We want a Fermi velocity of 8.22 ×10⁵ m/s for NbC (rock salt), within 0.01 ×10⁵ m/s. The setting to change is the biaxial strain in the (111) plane. All runs are PBEsol calculations in SIESTA 5.4.2. The choice is limited to -0.8, 0, +0.8 and +1.6 %. A run at a setting in between is not possible.

Our first calculation is at -0.8 %. It yields 8.25 ×10⁵ m/s. We started at an extreme setting. The value there is too high. This leaves settings on one side only. Next comes 0 %, with a result of 8.22 ×10⁵ m/s. This is close enough to 8.22 ×10⁵ m/s. The search ends after two runs.